At which biaxial strain in the (0001) plane does the refractive index of LuGaO3 (P3m1) come to 2.12, within 0.01? This is answered with calculations in VASP, using PBEsol. Calculations are available only at -3.6, -2.4, -1.2 and 0 %.

We begin with a run at 0 %. This gives 2.15.

With the starting setting at the edge of what is available and its result above the target, the search can only proceed in one direction. It moves to -1.2 %, where the calculation returns 2.12. The result falls inside the tolerance. The search is complete.